**Selecting one of the films that contain magnesium by its work function**

Among 15 films that contain magnesium, I looked for one with a work function of 2.91 eV within 0.07 eV, calculating the work function with PBEsol in VASP 6.6.1 for one candidate at a time. The following table gives the previously calculated mean nearest-neighbour distance for each candidate.

| candidate | crystal structure | film | mean nearest-neighbour distance (Å) |
|---|---|---|---|
| SrCaMg4(10-10) | – | 11 Å, Sr at the surface | 3.21 |
| Lu2MgGa(110) | Heusler | 7.5 Å | 3.01 |
| MgIn(110) | P4/mmm | 9.1 Å | 3.15 |
| La3Mg(111) | – | 12 Å, La at the surface | 3.43 |
| MgAl2Cu(001) | Cmcm | 14.2 Å | 2.53 |
| MgCuSn(110) | half-Heusler | 6.5 Å | 2.62 |
| MgCdSe2(11-20) | R-3m | 5.9 Å | 2.70 |
| MgAl2AgAu2(10-10) | P-3m1 | 15.5 Å | 2.65 |
| LiMg(110) | CsCl type | 19.4 Å | 2.93 |
| MgCd3S4(010) | P2_1/m | 9.5 Å | 2.58 |
| Mg3Cd(111) | Cu3Au type | 12.7 Å | 3.10 |
| Mg5In(10-10) | P-62m | 14.4 Å | 3.11 |
| MgMn2GaGe2(001) | – | 13 Å, Ga at the surface | 2.57 |
| Mg15Al2Cd3(111) | – | 13 Å, Al at the surface | 3.07 |
| Mg2ZnCdS4(11-20) | R-3m | 5.5 Å | 2.50 |

Earlier results for films that contain magnesium show that those with a larger mean nearest-neighbour distance mostly have a smaller work function. I used this trend to guide the choice of candidates.

1. The first candidate was MgCdSe2(11-20), for which I obtained a work function of 4.61 eV.
2. This is too high, so I turned to a crystal with a larger mean nearest-neighbour distance: SrCaMg4(10-10), whose mean nearest-neighbour distance is 3.21 Å. It gave 2.90 eV.

This agrees with 2.91 eV within the tolerance, so no further candidates needed to be examined.